### The band gap of SiC (wurtzite) as the thickness of a hydrogen-capped film with (10-10) faces is varied

The task is to find the thickness of a hydrogen-capped film with (10-10) faces at which SiC (wurtzite) has a band gap of 2.367 eV, to within 0.020 eV, using calculations with PBEsol in VASP. You are limited to the settings 8, 10.7, 13.3 and 16 Å, and no runs can be made at values in between.

As a starting point we take 10.7 Å, and the result is 2.583 eV. Because the result is too high and a single run says nothing about the direction, we add a run at 13.3 Å. The result is 2.453 eV. The last step went in the right direction but not far enough, so we go on to 16 Å, which gives 2.368 eV. This meets the target of 2.367 eV within the tolerance, and the search is complete.